Screening of crystals that contain silicon for a wanted effective electron mass

The search concerns 11 crystals that contain silicon, of which one with an effective electron mass of 0.55 mₑ (within 0.01 mₑ) is wanted. Each effective electron mass is calculated separately with AM05 in VASP 6.6.1. Structures relaxed previously with r2SCAN were used for these calculations. Values of the band gap, obtained in earlier calculations, are given for each candidate in the following table.

| candidate | structure | band gap (eV) |
|---|---|---|
| Cs2SiCl6 | Fm-3m | 3.4 |
| Si3Ge3N8 | C2 | 3.0 |
| ZrSi2GeO8 | C2/m | 3.0 |
| Si2Ge3SnN8 | Pm | 2.3 |
| Cs2SiF6 | Fm-3m | 7.4 |
| La2CdSiO6 | R-3 | 3.7 |
| SiC | R3m | 1.8 |
| Hf2SiSnO8 | I-4m2 | 3.6 |
| Ag2SiTe3 | Cmc2_1 | 0.4 |
| BeAl2SiN4 | I-42m | 3.3 |
| SiGeO4 | P-42_1m | 3.2 |

For crystals that contain silicon, a larger band gap has mostly been found together with a larger effective electron mass. The next candidate is chosen on this basis.

An effective electron mass of 0.36 mₑ is obtained for the first candidate, SiGeO4.

Too low a value is obtained, so the search moves to a larger band gap. For Hf2SiSnO8, with 3.6 eV, the result is 0.55 mₑ.

This crystal matches the target of 0.55 mₑ, and the search is stopped.